At what thickness of a film with (110) faces does CdTe (zinc blende) reach a minimum direct gap of 2.018 eV, within 0.010 eV? To find out, I run calculations with HSE06@PBE in GPAW. The crystal structures had been relaxed with PBEsol before these calculations. The calculations can be set up at 6.9, 9.2, 11.5 and 13.8 Å, and at no other settings.

The run at 6.9 Å comes out at 2.216 eV. The value from the first run, taken at an end of the range, was too high. The settings left to try all lie on the same side of it. Of these, 9.2 Å is next, with a result of 2.144 eV. That moved toward the target without reaching it. Going further, to 13.8 Å, gives 1.928 eV. The target lies between the results at 9.2 Å and 13.8 Å, so the next run is at 11.5 Å, between them. It gives 2.014 eV. That is close enough to the target of 2.018 eV, and the search stops after four runs.